The question was at which biaxial strain in the (001) plane the density of Sr2AsH (P4/mmm) reached 4.23 g/cm³, within 0.01 g/cm³. It was answered with PET-OMAD-S calculations in UPET. Runs were available for -3, -2, -1 and 0 %, and only for these.

The search began at 0 %, which gave 4.09 g/cm³. The result up to this point was too low, and stretching a crystal usually lowers its density. The search accordingly moved to −2 %, where the value was 4.23 g/cm³. This lay close enough to 4.23 g/cm³, and the search was ended after two runs.